## Finding the biaxial strain in the (001) plane that gives ZrHf2SiO8 (I-4m2) the wanted volume per atom

The goal is a volume per atom of 12.264 Å³, within 0.020 Å³, for ZrHf2SiO8 (I-4m2). The setting to adjust is the biaxial strain in the (001) plane, and each run uses PBEsol in GPAW 26.7.0. Keep in mind that calculations are possible at -1.5, -0.75, 0, +0.75 and +1.5 % only.

The first run, at 0 %, gives 12.020 Å³.

So far the result is too low, and it is known that stretching a crystal usually gives it more volume. The search therefore continues with +0.75 % and obtains 12.142 Å³.

A straight line through the last two runs reaches the target at about +1.50 %. The nearest available setting is +1.5 %, which gives 12.266 Å³.

This result lies within the tolerance, and the search ends here.